Finding the strain along [0001] under uniaxial stress that gives Mg2Zn2CdO5 (R3m) a target volume per atom

For Mg2Zn2CdO5 (R3m), the strain along [0001] under uniaxial stress is varied until the volume per atom reaches 12.56 Å³ within 0.01 Å³. All runs use PET-OMAD-S in UPET. Calculations can be performed at -3, -1.5, 0, +1.5 and +3 % only.

At 0 %, the first run yields 12.63 Å³. -3 % is chosen next because the value is too high and stretching a crystal usually gives it more volume. The calculation returns 12.49 Å³. The last two runs define a straight line that meets the target at about -1.5 %. The nearest possible setting, -1.5 %, yields 12.56 Å³. That lies within the tolerance, which ends the search.